Finding the biaxial strain in the (001) plane that gives AlIn2BN4 (I-4) a chosen mean nearest-neighbour distance

Runs with r2SCAN in the unnamed code are used to find the biaxial strain in the (001) plane that brings the mean nearest-neighbour distance of AlIn2BN4 (I-4) to 1.7792 Å, within 0.0010 Å. The choice is limited to -2, -1, 0, +1 and +2 %, since runs are possible only there.

At +1 %, the first run gives 1.7930 Å.
The value so far is too high. Since stretching a crystal usually moves its atoms apart, the next setting is 0 %, which gives 1.7883 Å.
The last two runs, joined by a straight line, point to about -1.9 %. At -2 %, the nearest available setting, the value is 1.7786 Å.
The result is within the tolerance, and no further run is needed.